## Picking a crystal by its effective electron mass from crystals that contain silver

The task is to find, among 12 crystals that contain silver, a crystal whose effective electron mass is 1.844 mₑ within 0.050 mₑ. I run PBEsol in VASP for one candidate after another. Before starting, I list the minimum direct gap of the candidates, which earlier calculations have already provided.

<table>
<tr><th>candidate</th><th>structure</th><th>minimum direct gap (eV)</th></tr>
<tr><td>NaTaNbAgO6</td><td>R3</td><td>2.75</td></tr>
<tr><td>Cs2YAgCl6</td><td>Fm-3m</td><td>4.05</td></tr>
<tr><td>Ag2SiO3</td><td>Cmcm</td><td>0.98</td></tr>
<tr><td>Nb8Ag2O21</td><td>C2/m</td><td>1.73</td></tr>
<tr><td>BeAg2SnSe4</td><td>I-4</td><td>0.36</td></tr>
<tr><td>MgAg2SiSe4</td><td>I-4</td><td>1.07</td></tr>
<tr><td>Li3AgH4</td><td>R-3m</td><td>1.07</td></tr>
<tr><td>ZnAgPO4</td><td>I-4</td><td>2.26</td></tr>
<tr><td>CdAg2SiSe2S2</td><td>C2</td><td>0.71</td></tr>
<tr><td>CsAg2Br3</td><td>Cmcm</td><td>2.09</td></tr>
<tr><td>NaAgCl2</td><td>Amm2</td><td>2.04</td></tr>
<tr><td>NaAg2PS4</td><td>I-42m</td><td>1.96</td></tr>
</table>

To pick candidates, I rely on what earlier results show for crystals that contain silver: those with a larger minimum direct gap mostly have a larger effective electron mass. I begin the search with Ag2SiO3 and obtain 0.670 mₑ. I need a higher value, so I go to a crystal with a larger minimum direct gap. For NaTaNbAgO6, with 2.75 eV, I get 1.821 mₑ. This is the crystal I was looking for, so the search ends after two runs.